Among 9 crystals that contain tungsten, we search for a basal-plane Drude plasma energy of 7.37 eV, with a tolerance of 0.20 eV. The basal-plane Drude plasma energy is calculated for one candidate after another, with LDA in VASP 6.6.1. The following table gives the volume per atom of every candidate, taken from earlier calculations.

```json
[
  {"candidate": "CoW (P4/mmm)", "volume per atom (Å³)": 12.438},
  {"candidate": "WP (WC type)", "volume per atom (Å³)": 14.139},
  {"candidate": "WSi2 (I4/mmm)", "volume per atom (Å³)": 13.243},
  {"candidate": "WC (WC type)", "volume per atom (Å³)": 10.204},
  {"candidate": "RhW (P4/mmm)", "volume per atom (Å³)": 14.183},
  {"candidate": "IrW (P4/mmm)", "volume per atom (Å³)": 14.545},
  {"candidate": "CuW (P4/mmm)", "volume per atom (Å³)": 13.317},
  {"candidate": "TaW2 (I4/mmm)", "volume per atom (Å³)": 15.944},
  {"candidate": "NbW2 (I4/mmm)", "volume per atom (Å³)": 16.005}
]
```

Earlier results for crystals that contain tungsten show a trend. Those with a larger volume per atom mostly have a higher basal-plane Drude plasma energy. I used this to choose the next candidate.

The search begins with WP. Its basal-plane Drude plasma energy is 5.68 eV.

The result is below the target. The next candidate should have a larger volume per atom. We choose TaW2, at 15.944 Å³. It gives 7.39 eV.

This is within the tolerance of the target. So this is the crystal we were looking for.